Which biaxial strain in its plane brings the minimum direct gap of SbAsN2 (single layer) to 1.821 eV? We accept results within 0.009 eV. Each run is done with ABINIT 10.8.3 at the PBE level. Only the settings 0, +0.75, +1.5 and +2.25 % are available for runs.

At 0 %, the first calculation gives 1.879 eV.

The opening run used one end of the settings. Its value is above what we want. Only the settings on one side can help now. With +0.75 %, the result is 1.849 eV.

A linear estimate from the last two points puts the target near +1.45 %. We run +1.5 %, the closest setting. It gives 1.806 eV.

The target of 1.821 eV lies between the results for +0.75 % and +1.5 %. These two settings are neighbours. Neither result falls within the tolerance. The nearest is +1.5 %, at 1.806 eV. A linear estimate puts the matching setting at about +1.24 %.

Here is the full list of runs. The order is the order in which they were made.

```
strain (%)  minimum direct gap (eV)
0                             1.879
0.75                          1.849
1.5                           1.806
```